A screen of crystals that contain phosphorus for a desired minimum direct gap

Which of 8 crystals that contain phosphorus reaches a minimum direct gap of 1.125 eV, within 0.100 eV? To answer this, the minimum direct gap is calculated with TPSS in VASP 6.6.1, one candidate after another. The calculations start from crystal structures that had already been relaxed with PBEsol. The mean atomic mass of each candidate is already known and is listed in the table below.

| candidate | structure | mean atomic mass (u) |
|---|---|---|
| AlGa2In2P5 | R3m | 55 |
| Al2InAs2P | P3m1 | 58 |
| GaInAsP | Pmm2 | 73 |
| Al3AsP2 | Imm2 | 36 |
| BaMgAg2P2O8 | P-3m1 | 41 |
| In2AsP | P-4m2 | 84 |
| B3PN2 | Cm | 15 |
| BP | wurtzite | 21 |

The choice of candidates is guided by earlier results for crystals that contain phosphorus, in which the minimum direct gap is mostly smaller where the mean atomic mass is higher.

The first crystal calculated is In2AsP, which gives 0.262 eV. With the value too low, the next choice is Al2InAs2P, which has a lower mean atomic mass of 58 u and gives 1.112 eV. With this result, the crystal in question is identified as the one that was sought, after two runs in total.